Finding the thickness of a film with (10-11) faces at which GeO2 (P3_121) reaches a target surface energy

The question addressed here is the thickness of a film with (10-11) faces needed for the surface energy of GeO2 (P3_121) to reach 1.056 J/m² within 0.020 J/m². It is answered by PBEsol calculations run in GPAW 26.7.0. Calculations are available only at 3.4, 6.9, 10.3 and 13.8 Å.

Beginning at 6.9 Å, the calculation returns 1.198 J/m².
A value above the target after one run leaves the direction open, so the next run is placed at 13.8 Å. The result is 1.369 J/m².
The direction was wrong, so the setting is changed to 3.4 Å on the other side. There the value is 1.061 J/m².
This lies within the tolerance, and the search ends after three runs.